The aim was to find the pressure at which the density of states near the Fermi level of NaSr2OsS6 (Fm-3m) reached 0.78 states/eV per atom, within 0.01 states/eV per atom. Calculations with PBEsol in VASP 6.6.1 were used to answer this. Calculations could be carried out only at 0, 1.5, 3 and 6 GPa.

At 3 GPa, the first run gave 0.81 states/eV per atom. The result was too high. With only one point, the direction was unknown, so 6 GPa was tried next, and it gave 0.76 states/eV per atom. The target of 0.78 states/eV per atom fell between the results of 3 GPa and 6 GPa, two neighbouring settings, and neither result was within the tolerance. The search therefore ended without a match. Of the two, 6 GPa came closest, with 0.76 states/eV per atom. Interpolating linearly between the two results gave an estimate of about 4.8 GPa for the target.